At which biaxial strain in the (0001) plane does KMgNiIO6 (P312) attain a density of 3.66 g/cm³, within a tolerance of 0.01 g/cm³? Calculations with r2SCAN in VASP are used to answer this. Calculations are available only at the following settings: 0, +1.2, +2.4 and +3.6 %.

The search begins at 0 %, where the result is 3.81 g/cm³. At this stage the result is too high. It is known that stretching a crystal usually lowers its density. The search therefore moves to +2.4 %, where the calculated value is 3.65 g/cm³. The deviation from 3.66 g/cm³ is within the tolerance. The search is therefore complete after two runs.